Selecting from films that contain silicon by density of states near the Fermi level

We seek, among 9 films that contain silicon, one with a density of states near the Fermi level of 0.216 states/eV per atom (tolerance 0.020 states/eV per atom). Candidates are calculated one by one with PBE+D3(BJ) in CP2K 2026.2.

Earlier calculations give the mean nearest-neighbour distance of each candidate, listed below.

| candidate | crystal structure | film | mean nearest-neighbour distance (Å) |
|---|---|---|---|
| Ba6SiGe3Pb2(010) | – | 8 Å, Pb at the surface | 3.04 |
| CaSi(001) | Cmcm | 3.9 Å | 2.68 |
| SiGeC(010) | Imm2 | 5.1 Å | 2.02 |
| Ba6SiGe3Sb2(010) | – | 8 Å, Sb at the surface | 3.03 |
| Si2GeC(11-20) | R3m | 7.0 Å | 2.00 |
| Ba6SiGe3As2(010) | – | 8 Å, As at the surface | 2.99 |
| CdSiAs2(11-20) | R3m | 6.1 Å | 2.43 |
| SrSi(100) | Cmcm | 9.6 Å | 2.81 |
| Ba2SiGe(010) | – | 8 Å, Si at the surface | 2.96 |

We are guided by earlier results for films that contain silicon: where the mean nearest-neighbour distance is larger, the density of states near the Fermi level is mostly higher as well.

Candidate 1 is Ba6SiGe3As2(010), with a density of states near the Fermi level of 0.817 states/eV per atom. Above target, so the next candidate has a smaller mean nearest-neighbour distance. This is Si2GeC(11-20), at 2.00 Å, giving 0.206 states/eV per atom. The result agrees with the target of 0.216 states/eV per atom within the tolerance, so this is the crystal sought.